We want the Fermi velocity of TaNbC2 (R-3m) to equal 7.10 ×10⁵ m/s, within 0.01 ×10⁵ m/s. The setting we vary is the biaxial strain in the (0001) plane. Each run is a PBE calculation in CP2K 2026.2. Keep in mind that only a few settings are available. They are 0, +1.2, +2.4 and +3.6 %.

Our starting point is 0 %. There the calculation gives 7.37 ×10⁵ m/s. The first run sat at one end of the range of settings, and its result came out too high. That leaves settings on one side only. The next run, at +1.2 %, gives 7.18 ×10⁵ m/s. The last step went the right way. It did not go far enough. So we continue to +2.4 %, which gives 7.10 ×10⁵ m/s. This result is within the tolerance. No more runs are needed.